At what biaxial strain in its plane would the maximum zone-centre phonon frequency without LO shift of IrO2 (single layer) reach 560.2 cm⁻¹, within 1.0 cm⁻¹? Calculations with PBEsol in GPAW 26.7.0 were used to find out. Only a fixed set of settings was available for the simulations: 0, +0.5, +1 and +2 %.

The search began at +0.5 %, which gave 554.6 cm⁻¹. The value was below the target, but one run gave no direction, so the next was made at 0 %, giving 560.7 cm⁻¹. This matched 560.2 cm⁻¹ closely enough, and the search was complete. An interpolation between the runs put the exact value of 560.2 cm⁻¹ at about +0.041 %.